### Finding the share of Zn replaced by Hg that gives ZnSe (wurtzite) a chosen mean nearest-neighbour distance

At what share of Zn replaced by Hg does the mean nearest-neighbour distance of ZnSe (wurtzite) come to 2.4761 Å, give or take 0.0100 Å? This search answers the question with r2SCAN calculations run in the unnamed plane-wave code. Runs are available at 0, 25, 50, 75 and 100 % and at no other settings.

The search opens with a run at 0 %, which gives 2.4529 Å.

With the starting setting at the edge of what is available and its result below the target, the search can only proceed in one direction. It moves to 25 %, where the calculation returns 2.4796 Å. The result is close enough to the target of 2.4761 Å, and no further runs are needed.